Searching crystals of space group Pmm2 for a given band gap

Which of these 13 crystals of space group Pmm2 has a band gap of 3.6 eV? We accept anything within 0.2 eV and check candidates one by one with HSE06@PBE calculations in GPAW. Before any of this, the structures had already been relaxed with PBEsol. We don't have to calculate the mean atomic mass. It is already known for all candidates:

| candidate | mean atomic mass (u) |
|---|---|
| LiHf2GaO6 | 53.0 |
| AlGa3SbAs3 | 72.8 |
| Mg3ZnO4 | 25.3 |
| BaHf2PbO6 | 79.8 |
| Ca2HfSnO6 | 47.3 |
| CaZnAsI | 76.8 |
| LiZr2BiS6 | 59.1 |
| Ta2O5 | 63.1 |
| Cd3TeSeS | 96.0 |
| ZrHf3Se8 | 104.9 |
| MgZn5S6 | 45.3 |
| CaHgAsI | 110.6 |
| CaCdAsI | 88.6 |

Earlier results for crystals of space group Pmm2 show that those with a higher mean atomic mass mostly have a smaller band gap, and we use this to guide the choice.

1. The first candidate is LiHf2GaO6, which gives 3.1 eV.
2. This is below the target. The next crystal is MgZn5S6, whose mean atomic mass of 45.3 u is lower. It gives 3.5 eV.

This is the one, so we stop the search here.